This search covers 8 films with (11-20) faces. The target surface energy is 0.164 J/m², with a tolerance of 0.030 J/m². One candidate at a time is calculated with PBE, using GPAW 26.7.0.

For each candidate, earlier calculations provide the mean nearest-neighbour distance. The table collects these values.

\begin{tabular}{lrrr}
\hline
candidate & crystal structure & film & mean nearest-neighbour distance (Å) \\
\hline
Na2TaNbO6(11-20) & R-3 & 8.3 Å & 1.9959 \\
ZnSnN2(11-20) & R3m & 8.5 Å & 2.0081 \\
K3BrCl2(11-20) & P-6m2 & 4.5 Å & 3.0024 \\
SnPb2SeS2(11-20) & P3m1 & 4.3 Å & 2.7018 \\
SnPbSeS(11-20) & R3m & 6.4 Å & 2.6518 \\
SnGeSiC(11-20) & R3m & 3.8 Å & 2.0200 \\
NaScTeS(11-20) & R3m & 6.0 Å & 2.6433 \\
KYS2(11-20) & R-3m & 4.1 Å & 2.7377 \\
\hline
\end{tabular}

Earlier results for films with (11-20) faces show a pattern. Those with a larger mean nearest-neighbour distance mostly have a lower surface energy. This guides our choice among them.

The search begins with SnGeSiC(11-20), which gives 0.778 J/m².

The result is too high. The search moves to a larger mean nearest-neighbour distance. The next candidate is SnPbSeS(11-20), at 2.6518 Å. It yields 0.349 J/m².

A linear estimate from the last two results points to a mean nearest-neighbour distance of about 2.9243 Å. The closest remaining candidate is K3BrCl2(11-20), with 3.0024 Å. Its result is 0.175 J/m².

The result lies within the tolerance. So this is the crystal sought.